The task is to find, among 11 films that contain hafnium, one whose density of states near the Fermi level equals 0.653 states/eV per atom within 0.030 states/eV per atom. Each candidate is calculated in turn with VASP at the PBEsol level.

The mean nearest-neighbour distance of each candidate is known from earlier calculations and is listed in the following table.

| candidate | crystal structure | film | mean nearest-neighbour distance (Å) |
|---|---|---|---|
| HfTi2CN2(010) | Imm2 | 4.3 Å | 2.088 |
| HfMoSi(100) | Pnma | 10.4 Å | 2.549 |
| HfIr3(111) | Cu3Au type | 6.8 Å | 2.715 |
| Hf2TiC2O(110) | I4/mmm | 4.5 Å | 2.145 |
| HfTa2O6(11-20) | P-3m1 | 3.6 Å | 1.995 |
| HfMoP2(010) | Imm2 | 8.6 Å | 2.455 |
| Hf5NbN6(100) | C2/m | 4.7 Å | 2.164 |
| HfNbC2(110) | P4/mmm | 6.8 Å | 2.203 |
| HfSe(11-20) | WC type | 8.7 Å | 2.650 |
| HfTaC2(11-20) | R-3m | 8.0 Å | 2.161 |
| HfIn(010) | Pnma | 6.1 Å | 2.895 |

Among films that contain hafnium, those with a larger mean nearest-neighbour distance have mostly been found to have a higher density of states near the Fermi level as well. The choice is guided accordingly.

The search is begun with Hf5NbN6(100), for which 0.568 states/eV per atom is obtained.

Since the result is too low, a larger mean nearest-neighbour distance is required. The candidate HfNbC2(110) (2.203 Å) gives 0.268 states/eV per atom.

With HfNbC2(110), the distance to the target increases, so the mean nearest-neighbour distance cannot be the only relevant quantity. The search is carried on. As the value lies below the target, HfSe(11-20) is selected, having a larger mean nearest-neighbour distance of 2.650 Å. It gives 0.652 states/eV per atom.

The crystal looked for is thus identified, its result matching the target of 0.653 states/eV per atom.